### Which strain along [001] under uniaxial stress gives SiO2 (Fd-3m) the volume per atom we want?

At which strain along [001] under uniaxial stress does the volume per atom of SiO2 (Fd-3m) reach 17.65 Å³, within 0.01 Å³? I answer this with PBE+D3(BJ) calculations in SIESTA. You can choose among -2.4, -1.2, 0, +1.2 and +2.4 %, since these are the settings at which runs can be done.

I begin with 0 %, which yields 17.61 Å³. The current result is too low. I use the fact that stretching a crystal usually gives it more volume to choose the side, and run +1.2 %. The result is 17.64 Å³. That is close enough to 17.65 Å³, and the search ends.